One of 11 films that contain oxygen with an ionisation energy of 5.11 eV, within a tolerance of 0.10 eV, is sought. The candidates are calculated in turn with PBE, using VASP.

The mean nearest-neighbour distance of each candidate is known from earlier calculations and is listed in the table below.

| candidate | crystal structure | film | mean nearest-neighbour distance (Å) |
|---|---|---|---|
| YCrO3(100) | Pnma | 5.6 Å | 1.9691 |
| Sc2TiSiO7(010) | Cm | 4.4 Å | 1.7835 |
| CdMoSnO6(11-20) | P312 | 5.3 Å | 1.8935 |
| CaO(110) | rock salt | 6.8 Å | 2.2492 |
| ZrTiO4(001) | P2_1 | 5.1 Å | 1.9424 |
| Mg2ZnO3(100) | C2/m | 12.8 Å | 2.1221 |
| MgSiO3(100) | C2/m | 6.3 Å | 1.7253 |
| Si2N2O(010) | Cmc2_1 | 11.1 Å | 1.6603 |
| Na2TeO3(100) | Pma2 | 15.9 Å | 2.0604 |
| GeO2(0001) | P3_221 | 9.6 Å | 1.7566 |
| La2SO6(001) | C2/c | 12.1 Å | 1.8601 |

Among films that contain oxygen, earlier results indicate that the ionisation energy is mostly lower where the mean nearest-neighbour distance is larger. The candidates are selected with this in mind.

The calculation is first performed for GeO2(0001), yielding an ionisation energy of 8.26 eV. To lower the result, a crystal with a larger mean nearest-neighbour distance is required, and Mg2ZnO3(100), with 2.1221 Å, is selected. It gives 5.16 eV. With this, the crystal that was sought has been found.